The aim was to find the biaxial strain in its plane at which the minimum direct gap of WSeS (single layer) reached 1.703 eV, within 0.030 eV. This was done with PBEsol calculations in CP2K 2026.2. Runs could be performed only at -2, -1, 0, +1 and +2 %.

Starting at +2 %, the first result was 1.575 eV.

At the outermost setting the value was too low. This left the settings on one side only, and of these 0 % was taken next. It gave 1.834 eV.

Drawing a straight line through the last two results placed the target near +1.0 %. The closest setting available was +1 %, and it gave 1.699 eV.

The result lay within the tolerance of the target, so the search for 1.703 eV was complete after three runs.

The table below collects every run from this section, in the order in which they were performed.

```
strain (%)  minimum direct gap (eV)
2                             1.575
0                             1.834
1                             1.699
```